# Screening films with (11-20) faces that contain antimony for a target electron affinity

The aim is to identify which of 12 films with (11-20) faces that contain antimony has an electron affinity of 3.84 eV, within 0.02 eV. The electron affinity is calculated for one candidate at a time, using PBEsol in the unnamed code. Earlier calculations provide the band gap for every candidate, as summarised in the following table.

| candidate | crystal structure | film | band gap (eV) |
|---|---|---|---|
| Al2SbP(11-20) | R3m | 18.5 Å | 0.30 |
| GaInSb2(11-20) | R3m | 4.5 Å | 1.00 |
| AlGaIn3Sb5(11-20) | R3m | 9.0 Å | 0.70 |
| AlInSbAs(11-20) | P3m1 | 10.8 Å | 0.91 |
| GaInSbAs(11-20) | R3m | 8.6 Å | 0.76 |
| AlGa2SbAs2(11-20) | P3m1 | 10.3 Å | 0.53 |
| AlGaIn2Sb4(11-20) | P3m1 | 11.2 Å | 0.87 |
| RbSbF6(11-20) | R-3 | 7.7 Å | 5.33 |
| AlGaSbP(11-20) | R3m | 8.3 Å | 0.86 |
| RbGaSbH(11-20) | P3m1 | 8.7 Å | 1.44 |
| In2SbAs(11-20) | R3m | 11.1 Å | 0.44 |
| AlGa2InSb4(11-20) | R3m | 4.4 Å | 1.09 |

Earlier results for films with (11-20) faces that contain antimony show that those with a larger band gap mostly have a smaller electron affinity. This relation is used to guide the choice of candidates. In2SbAs(11-20) is taken as the first candidate. The calculated electron affinity is 4.24 eV. As the result is too high, a candidate with a larger band gap is taken next. For RbGaSbH(11-20) (1.44 eV), the calculation gives 2.78 eV. Fitting a straight line to the last two points gives a band gap of roughly 0.71 eV for the target. Among the candidates left, AlGaIn3Sb5(11-20), with 0.70 eV, is closest. Its result is 3.95 eV. The straight line through the two latest results reaches the target at a band gap near 0.77 eV. GaInSbAs(11-20), whose band gap of 0.76 eV is the closest among those left, gives 4.00 eV. The result for GaInSbAs(11-20) moved away from the target, contrary to the rule of thumb, which shows that the band gap is not the only factor. The search continues. Since the result exceeds the target, the next candidate should have a larger band gap. AlGa2InSb4(11-20), at 1.09 eV, is selected and yields 3.82 eV. With this result the search is complete after five runs. The crystal matches 3.84 eV within the tolerance.